## Target strain normal to the plane for TaNbCr4 (F-43m): a scan over biaxial strain in the (001) plane

We seek the biaxial strain in the (001) plane for which the strain normal to the plane of TaNbCr4 (F-43m) equals -2.5 % within 0.2 %. The calculations are done with PBEsol using VASP 6.6.1. The set of possible settings was limited to -2, -1, +1 and +2 %.

A first calculation at -2 % returns 2.4 %. The result so far is too high. It is known that a crystal that is stretched in a plane usually gets thinner across it. The next run therefore uses +1 %. It gives -1.3 %.

A linear estimate from the last two points puts the target near +2.0 %. We run at +2 %, the closest setting available. The result is -2.6 %. The result is within the tolerance. No further runs are needed.